Which of 9 crystals of space group Pm-3n has a lattice parameter a of 5.147 Å, within 0.020 Å? I calculated the lattice parameter a with r2SCAN in GPAW 26.7.0, one candidate at a time. The mean atomic mass of each candidate is already known and is listed below.

| candidate | mean atomic mass (u) |
|---|---|
| V3Co | 52.94 |
| V3Pt | 86.98 |
| Nb3Rh | 95.41 |
| GaMo3 | 89.39 |
| Cr3Si | 46.02 |
| Nb3Si | 76.70 |
| AlMo3 | 78.71 |
| Ta3Ge | 153.87 |
| GaW3 | 155.31 |

Among crystals of space group Pm-3n, earlier results show that those with a higher mean atomic mass mostly have a larger lattice parameter a. I used this to guide the choice. For the first candidate, GaMo3, the lattice parameter a is 4.943 Å. That is too low, so I turned next to a crystal with a higher mean atomic mass: Ta3Ge, whose mean atomic mass is 153.87 u. It gives 5.152 Å. This crystal meets the target of 5.147 Å, and I ended the search here.